Using SevenNet 0.13.0 with SevenNet-l3i5, we calculate the formation energy of 12 crystals that contain gallium, one at a time, until one reaches -0.964 eV/atom within 0.090 eV/atom. Earlier calculations give the mean nearest-neighbour distance of each candidate, listed below.

```
candidate	mean nearest-neighbour distance (Å)
Ga4TeSeO4 (Cmmm)	2.23
Ga4BiSb3 (P-4m2)	2.70
Ga2TeSeS (Cc)	2.42
GaP (wurtzite)	2.38
Li4AlGa2InO8 (C2)	1.88
LaGaO3 (P6_3/mmc)	2.03
Zn6Al3GaO12 (Pm)	1.95
La2ScGaO6 (C2/m)	2.09
AlGaO3 (Cm)	1.84
Al2GaB2N5 (R3m)	1.71
Ga5AsP4 (Imm2)	2.39
YScGaInN4 (R-3m)	2.29
```

For crystals that contain gallium, earlier results suggest that the formation energy is mostly higher where the mean nearest-neighbour distance is larger, and the search follows this trend. Our first calculation, for La2ScGaO6, yields -3.094 eV/atom. The result is below the target. Next is Ga4BiSb3, with a larger mean nearest-neighbour distance of 2.70 Å, giving -0.085 eV/atom. By a linear estimate the target lies at a mean nearest-neighbour distance of about 2.52 Å. Ga2TeSeS (2.42 Å) is the nearest candidate left and gives -0.545 eV/atom. A linear estimate from the last two points suggests a mean nearest-neighbour distance near 2.16 Å. Of those left, Ga4TeSeO4, at 2.23 Å, comes closest and yields -0.944 eV/atom. With -0.944 eV/atom, Ga4TeSeO4 reaches the target of -0.964 eV/atom. The search took four runs.